The aim is to find which of 14 films that contain cadmium has a surface energy of 0.42 J/m², within 0.03 J/m². The surface energy is calculated for one candidate at a time with MACE-MPA-0 in MACE.

The table below lists the mean nearest-neighbour distance of every candidate, taken from earlier calculations.

| candidate | crystal structure | film | mean nearest-neighbour distance (Å) |
|---|---|---|---|
| MgCd3O4(010) | Amm2 | 13.0 Å | 2.0812 |
| ZnCdHgTe3(010) | Imm2 | 11.4 Å | 2.7485 |
| Cd2SnO4(010) | Pbam | 5.1 Å | 2.1167 |
| Y2ZrCdO6(001) | P2_1/c | 11.5 Å | 2.1319 |
| CdSb(010) | Pbca | 8.4 Å | 2.8281 |
| ZnCd2Se2S(100) | I-4m2 | 10.5 Å | 2.5110 |
| Cd2Hg3Te3Se2(010) | Cm | 4.6 Å | 2.6921 |
| ZnCdO2(110) | P4/mmm | 4.5 Å | 2.1785 |
| CdHg4S5(100) | I-4m2 | 6.4 Å | 2.5369 |
| KCdSb(100) | P4/nmm | 9.6 Å | 3.1293 |
| CdAs2O6(11-20) | P-31m | 7.3 Å | 1.8601 |
| CdSnP2(110) | I-42d | 8.3 Å | 2.5433 |
| Cd4Te3Se(010) | Cm | 11.5 Å | 2.7532 |
| Zn3Cd2S5(11-20) | R3m | 7.8 Å | 2.3571 |

The choice was guided by earlier results for films that contain cadmium, among which those with a larger mean nearest-neighbour distance mostly have a lower surface energy.

MgCd3O4(010) is calculated first, with a result of 0.72 J/m². Too high, so a crystal with a larger mean nearest-neighbour distance is tried: Zn3Cd2S5(11-20), at 2.3571 Å, which gives 0.31 J/m². A linear estimate from the last two results points to a mean nearest-neighbour distance of about 2.2831 Å. The closest remaining candidate is ZnCdO2(110), with 2.1785 Å, which gives 0.41 J/m². This crystal is therefore the one the search was looking for.